**Finding the pressure that sets the band gap of MgGeSn4O6 (P4mm)**

The aim is to find the pressure at which MgGeSn4O6 (P4mm) has a band gap of 0.26 eV within 0.03 eV, using rev-vdW-DF2 calculations in VASP 6.6.1. Runs are available only at 0, 1.5, 3 and 4.5 GPa.

A first calculation at 1.5 GPa yields 0.54 eV. Above target. A second point at 3 GPa is needed to see the direction and gives 0.38 eV.

A linear estimate from the last two runs puts the target near 4.1 GPa. The closest setting available is 4.5 GPa, and it yields 0.25 eV. The value falls inside the tolerance, and the search ends here.